The task is to find an isotropic strain for MgSe (rock salt). At that isotropic strain, the energy above the undeformed crystal should be 23 meV/atom, within 2 meV/atom. Calculations with r2SCAN in the unnamed plane-wave code answer this. The settings at which a calculation may be performed are restricted to +0.5, +1, +1.5, +2, +2.5 and +3 %.

The first result is 31 meV/atom. It comes from the run at +3 %. So far the result was too high. It is known that the energy rises as the crystal is deformed further. That pointed to +2 % as the next setting. The run gave 14 meV/atom. Now the target is enclosed by the runs at +2 % and +3 %. The next setting, +2.5 %, sits between them. It gives 22 meV/atom. The target is met within the tolerance. That ends the search after three runs.